For NiHI (P6_3/mmc), the question is which strain along [0001] under uniaxial stress brings the transverse strain to −0.09 % within 0.02 %. Calculations with PBE in VASP 6.6.1 were used to find out. Only a fixed set of settings was available for the calculations, namely -1.5, -0.75, +0.75 and +1.5 %, so the answer has to be one of these.

The search began with a run at −0.75 %, giving 0.10 %.
It is known that a crystal that is stretched in one direction usually shrinks across it. As the result up to this point was too high, this pointed towards +1.5 %, which gave −0.19 %.
A straight line through the last two runs reaches the target at about +0.72 %. The nearest available setting is +0.75 %, which gives −0.10 %.
This is close enough to −0.09 % to meet the tolerance, and so the search ended.